## Looking through crystals of space group P3m1 that contain arsenic for the right density

Among 14 crystals of space group P3m1 that contain arsenic, we looked for a crystal whose density came to 5.7 g/cm³, to within 0.1 g/cm³, running LDA in SIESTA 5.4.2 for one candidate at a time. We already had the mean atomic mass for each candidate, as the table below shows.

| candidate | mean atomic mass (u) |
|---|---|
| In3SbAsP | 95.35 |
| Al3SbAsP | 51.43 |
| Ga2BSbAs2 | 70.31 |
| Zn2AsBr | 71.40 |
| Ga5InAs6 | 76.08 |
| Ga3SbAsP | 72.80 |
| Al2GaSb2As | 73.69 |
| GaIn2SbAs2 | 95.16 |
| Al4B4Sb5As3 | 61.55 |
| Al2AsP | 39.96 |
| Ca2AsI | 70.49 |
| AuSbAsCl | 107.28 |
| Al8Sb3As3P2 | 54.24 |
| B3BiAs2 | 65.21 |

Earlier results for crystals of space group P3m1 that contain arsenic showed that those with a higher mean atomic mass mostly had a higher density. We used that to guide the choice. First up was Al4B4Sb5As3. Its density was 4.9 g/cm³. It was too low, so we went for a crystal with a higher mean atomic mass. That was Ga3SbAsP, at 72.80 u, and it came out at 5.2 g/cm³. From the last two results, a straight line gave about 91.55 u as the mean atomic mass to aim for. Among the remaining crystals GaIn2SbAs2 was closest, at 95.16 u, and it gave 5.6 g/cm³. So this was the crystal we had been looking for.